**A survey of crystals of space group I-4 in search of a wanted minimum direct gap**

To find a crystal among 13 crystals of space group I-4 whose minimum direct gap is 0.745 eV, within 0.100 eV, we run PBEsol calculations in GPAW for one candidate at a time.

Earlier calculations give the volume per atom for every candidate, as listed in the following table.

| candidate | volume per atom (Å³) |
|---|---|
| VAlSe4 | 25.1 |
| SiGeSn2O8 | 10.1 |
| YV2InO8 | 11.2 |
| CuAgHgSiS4 | 20.3 |
| BiAsO4 | 23.6 |
| AlGaIn2As4 | 25.3 |
| CdHgSnSe4 | 27.7 |
| ZrCuAgHgS4 | 22.2 |
| CdHgSnTe4 | 33.6 |
| ZnIn2Te4 | 32.5 |
| CdHgSnS4 | 24.8 |
| BaCaWMoO8 | 14.7 |
| GeCO4 | 11.0 |

For crystals of space group I-4, a larger volume per atom mostly goes with a smaller minimum direct gap, as earlier results show. We use this to choose among the candidates. Starting with CdHgSnSe4, we obtain 0.356 eV. Being below the target, this points to a smaller volume per atom, so we try AlGaIn2As4 at 25.3 Å³. It yields 0.367 eV. That falls short, so a crystal with a smaller volume per atom is next. For BiAsO4, with a volume per atom of 23.6 Å³, we find 3.329 eV. The last two results, taken along a straight line, point to a volume per atom of about 25.1 Å³. Among those left, VAlSe4 with 25.1 Å³ is nearest, and it gives 0.747 eV. It matches the target of 0.745 eV, and the search stops with this crystal.